At which biaxial strain in the (001) plane does the volume per atom of Zr6TiGeO16 (C2) reach 10.97 Å³, within 0.01 Å³? We answer this with r2SCAN calculations in VASP. We can only run the calculations at -3.6, -2.4, -1.2 and 0 %.

Run one is at 0 %. It gives 11.06 Å³.

The current value is too high. From physics, stretching a crystal usually gives it more volume. That points us to -2.4 %, and the run gives 10.90 Å³.

A straight line through the last two runs reaches the target at about -1.3 %. The nearest available setting is -1.2 %, which gives 10.97 Å³.

That result is close enough to the target of 10.97 Å³, and we stop after three runs.